### The volume per atom of Ga2S3 (Cc) as a function of the share of S replaced by Te

Calculations with the unnamed plane-wave code, using PBE, are employed to determine the share of S replaced by Te at which the volume per atom of Ga2S3 (Cc) equals 26.79 Å³ to within 0.50 Å³. Calculations are, however, available only at 0, 33.3, 66.7, 83.3 and 100 %, so the answer must be drawn from these settings alone.

The first run, at 100 %, gives 33.20 Å³.

66.7 % is taken next, because the first run, made at the outermost setting, returned a value that was too high and so left only one direction open. The value at 66.7 % is 30.40 Å³.

On a linear estimate, the target should be met at approximately 24 %. The closest setting on offer is 33.3 %, and there the result is 27.01 Å³.

As this is within the tolerance of the target, the search is complete, having required three runs in all.